Tuning the minimum direct gap of Zr2HfO6 (P-3m1) by pressure

At which pressure does the minimum direct gap of Zr2HfO6 (P-3m1) reach 3.65 eV, within 0.01 eV? We answer this with WC calculations in FLEUR. Before these calculations, the structures were relaxed with PBE. The settings available for the runs are 0, 2.5, 5, 7.5 and 10 GPa, and no others.

The first run, at 10 GPa, gives 3.72 eV. The value from the first run, made at the extreme setting, is too high. With only one direction left, we take 7.5 GPa next. The result is 3.69 eV. A linear estimate based on the last two runs gives 4.2 GPa. Next is 5 GPa, the closest available setting, with a result of 3.66 eV. This meets the target of 3.65 eV within the tolerance. The search is complete.